# Locating a wanted surface energy among films with (010) faces that contain antimony

The task is to find, among 9 films with (010) faces that contain antimony, a crystal whose surface energy lies within 0.010 J/m² of 0.301 J/m². Candidates are calculated one after the other with MACE-MPA-0 in MACE. The table below collects the mean nearest-neighbour distance of the candidates, as found in earlier calculations.

| candidate | crystal structure | film | mean nearest-neighbour distance (Å) |
|---|---|---|---|
| In2Ni3Sb2(010) | Cm | 6.1 Å | 2.5575 |
| Ge2Sb2Te5(010) | Cm | 9.2 Å | 2.8197 |
| NaCdSb(010) | Pnma | 7.1 Å | 2.9676 |
| GaAlSb2(010) | Cm | 8.4 Å | 2.7555 |
| AlGa4SbAs4(010) | Cm | 8.2 Å | 2.4834 |
| Al4InSbAs4(010) | Imm2 | 6.2 Å | 2.4978 |
| AlIn2Sb2P(010) | Imm2 | 11.0 Å | 2.6255 |
| AlIn2Sb2As(010) | Imm2 | 13.3 Å | 2.6497 |
| Al3SbAsP(010) | Imm2 | 8.2 Å | 2.4360 |

Since earlier results for films with (010) faces that contain antimony show that those with a larger mean nearest-neighbour distance mostly have a lower surface energy, the mean nearest-neighbour distance of each candidate offered a guide to where its surface energy would lie.

Ge2Sb2Te5(010) is calculated first. Its surface energy is 0.142 J/m². This is below the target, and AlIn2Sb2As(010) is chosen next for its smaller mean nearest-neighbour distance of 2.6497 Å. It yields 0.391 J/m². The last two results, joined by a straight line, point to a mean nearest-neighbour distance of about 2.7111 Å. Running GaAlSb2(010) (2.7555 Å), the nearest remaining, gives 0.298 J/m². This matches the target of 0.301 J/m², so the search stops with this crystal.